We determine the biaxial strain in the (0001) plane at which the volume per atom of GaSe (R3m) reaches 23.4 Å³, within 0.1 Å³, using LDA calculations in VASP. Calculations are available only at -2, -1, 0, +1 and +2 %.

The first run, at +1 %, gives 23.7 Å³.

It is known that stretching a crystal usually gives it more volume. As the result was too high, the search moved to -1 % and obtained 23.1 Å³.

A straight line through the two most recent points meets the target near 0.0 %. The run at 0 %, the nearest possible setting, yields 23.4 Å³.

The target of 23.4 Å³ is thus met within the tolerance, and the search stops here.